To find out which pressure brought the phonon-limited electron mobility at 300 K of BN (zinc blende) to 1206.14 cm²/(V s) (within 10.00 cm²/(V s)), I did a series of calculations in Quantum ESPRESSO with PBEsol. The mobility also draws on other calculations: HSE06 bands from VASP, and GGA electron–phonon couplings from Quantum ESPRESSO. I was limited to runs at 0, 2, 4, 6 and 8 GPa, so no intermediate settings were tried.

Starting at 0 GPa, I got 1143.97 cm²/(V s). The result from the first run, made at an end setting, was too low. Because no setting existed past that end, the search could only continue in one direction, and 2 GPa gave 1186.88 cm²/(V s). Still not far enough, though the direction was right, so I continued to 4 GPa. That gave 1239.04 cm²/(V s). No setting hit the target. The results for 2 GPa and 4 GPa, which are neighbours among the available settings, bracketed 1206.14 cm²/(V s), but neither was within the tolerance. The closest was 2 GPa at 1186.88 cm²/(V s), and a straight line between the two results reaches the target at about 2.7 GPa.

Here are all the runs described above, in the order I ran them:

| pressure (GPa) | electron mobility at 300 K (cm²/(V s)) |
|---|---|
| 0 | 1143.97 |
| 2 | 1186.88 |
| 4 | 1239.04 |